Among 9 crystals that contain aluminium, one with a band gap of 0.55 eV, within 0.10 eV, is sought. Calculations use G0W0@PBE in VASP, for one candidate at a time. All structures were first relaxed with PBE. The calculations here used those structures. The mean atomic mass of each candidate is already known. The table lists it.

```
candidate,mean atomic mass (u)
VAlO4 (I-4m2),23.65
ScAlBi2O6 (P-6m2),58.59
YSc2AlO6 (R3),30.18
Al2BN3 (Immm),17.80
AlGaIn2S6 (P-6m2),51.87
AlGaSbAs (Pmm2),73.35
LiAlS2 (P3m1),24.51
ScAl3N4 (P3m1),22.74
TaAlO4 (I-4m2),45.32
```

In earlier results for crystals that contain aluminium, the mean atomic mass and the band gap mostly move in opposite directions. A higher mean atomic mass thus points to a smaller band gap. This guides the choice.

1. The search begins with TaAlO4, which gives a band gap of 3.97 eV.
2. Since the result is too high, AlGaSbAs comes next. Its mean atomic mass of 73.35 u is higher. The calculation gives 0.61 eV.

This crystal meets the target of 0.55 eV. No more candidates need testing.